Which of 11 films with (11-20) faces has an electron affinity of 3.48 eV within 0.07 eV? Electron affinity is calculated one candidate at a time with r2SCAN in VASP. Prior structure relaxation: PBE. From previous calculations, the candidates have the following band gaps:

| candidate | crystal structure | film | band gap (eV) |
|---|---|---|---|
| Al2CO(11-20) | P-6m2 | 6.9 Å | 2.64 |
| Al2AsP(11-20) | P3m1 | 6.0 Å | 1.38 |
| GaInSbP(11-20) | P3m1 | 8.5 Å | 1.16 |
| GaAlN2(11-20) | – | 8 Å, Ga at the surface | 2.47 |
| NaCrSe2(11-20) | R-3m | 7.6 Å | 0.38 |
| In5As2P3(11-20) | R3m | 6.4 Å | 0.88 |
| Si2GeSn(11-20) | P3m1 | 4.1 Å, H-capped | 3.03 |
| SnPb4Se5(11-20) | R-3m | 8.7 Å | 1.17 |
| ZnS(11-20) | R3m | 5.8 Å | 3.14 |
| MgZnO2(11-20) | R3m | 9.8 Å | 2.32 |
| Al4AsP3(11-20) | R3m | 9.8 Å | 1.24 |

Earlier results for films with (11-20) faces show that a larger band gap mostly goes with a smaller electron affinity. This guides the choice of candidates. Al4AsP3(11-20) first. Its electron affinity comes out as 4.60 eV. Above the target, so a larger band gap is tried next. Al2CO(11-20), at 2.64 eV, gives 2.74 eV. Linear estimate: band gap of about 2.08 eV. Closest remaining candidate MgZnO2(11-20) (2.32 eV) gives 3.45 eV. This crystal is the one looked for, and the search ends here.